At which pressure does AlB5N6 (P-62m) have an effective electron mass of 0.97 mₑ, to within 0.01 mₑ? We address this with PBE+D3(BJ) calculations in VASP. Only the settings 0, 0.5, 1 and 1.5 GPa were available for the runs.

The starting point is 1.5 GPa. It gives 0.91 mₑ. Since the first setting lies at one end of the range, a result that is too low leaves only one side open. The search moves to 0.5 GPa. This run gives 0.97 mₑ. The tolerance is met, and the search stops after two runs.